Finding the pressure at which Y4SiO8 (C2/m) reaches the wanted density

Using SevenNet-l3i5 in SevenNet, I looked for the pressure that brings the density of Y4SiO8 (C2/m) to 4.857 g/cm³, to within 0.010 g/cm³. I should say that runs are possible at 0, 1.5, 3 and 6 GPa and at nothing in between.

The first run, at 0 GPa, gave 4.648 g/cm³. The value so far is too low. Since pressure raises the density, the next setting belongs on the side that corrects this, so I tried 3 GPa, which gives 4.752 g/cm³. A linear estimate from the last two runs gives about 6.0 GPa. The next run was therefore at 6 GPa, the nearest available setting, with a result of 4.850 g/cm³. This result is close enough to 4.857 g/cm³, so no further runs are needed. The search took three runs in total.